Search log for Ge (diamond): which share of Ge replaced by Si gives a density of 2.242 g/cm³, with a tolerance of 0.200 g/cm³? Each point is a Tersoff calculation in LAMMPS. We can run at 0, 12.5, 62.5, 75 and 100 %, with nothing in between.

At 62.5 %, the first calculation returns 3.550 g/cm³.

The value lies above the target. Since one run cannot tell which direction helps, a second is made at 12.5 %, with 4.999 g/cm³.

The last step moved away from the target, so the search turns to 100 % on the opposite side, with 2.328 g/cm³.

Done after three runs: 100 % gives 2.328 g/cm³, close enough to 2.242 g/cm³.